## Screening crystals that contain indium for a target net spin moment per atom

You want to know which of 15 crystals that contain indium comes to a net spin moment per atom of 0.95 μB, give or take 0.05 μB. I work through them one at a time with PBE in VASP 6.6.1. The volume per atom of each candidate is known from earlier calculations and appears in the table below.

```
candidate            volume per atom (Å³)
Lu2InFe2 (P4/mbm)                    19.7
In3Co2Si (Fd-3m)                     16.2
Zr2VIn2 (P4/mbm)                     22.0
Y10In3Fe (P6_3/mmc)                  28.4
Mn3InC (Pm-3m)                       12.3
Ca4In5Ni19 (Pm)                      14.9
TiGaInAs3 (P3m1)                     26.1
In2Fe2Rh2Pb3 (Fmmm)                  20.6
In3Fe20C6 (Fm-3m)                    10.6
LaIn2Ni9 (P4/mbm)                    14.0
NaMn2InTe4 (I-42m)                   34.7
InCo22B6 (Fm-3m)                     10.0
TiIn3O6 (R3)                         12.8
Ti11Cr2In3 (Pmm2)                    17.4
Cr6Al8In8Ir7 (Fmm2)                  17.6
```

I let earlier results for crystals that contain indium guide the choice. In those, the net spin moment per atom is mostly smaller where the volume per atom is larger.

First comes Y10In3Fe. Its net spin moment per atom is 0.00 μB. Too low, so I move to a smaller volume per atom. LaIn2Ni9 has 14.0 Å³ and comes out at 0.13 μB. The result falls short, so a crystal with a smaller volume per atom comes next. For InCo22B6 (10.0 Å³) I get 0.92 μB. This meets the target 0.95 μB within the tolerance, and the search ends with this crystal.